The task was to find the biaxial strain in the (001) plane at which the mean nearest-neighbour distance of RbMnTe2 (I-4m2) reached 2.8769 Å, within 0.0005 Å. This was determined with PBEsol calculations in VASP 6.6.1. Only the settings -1.5, 0, +1.5 and +3 % were available for runs.

A first calculation at 0 % returned 2.8728 Å. Because stretching a crystal usually moves its atoms apart, and because the value so far was too low, the search continued with +1.5 %. This run gave 2.8767 Å. The tolerance was met, and the search ended here.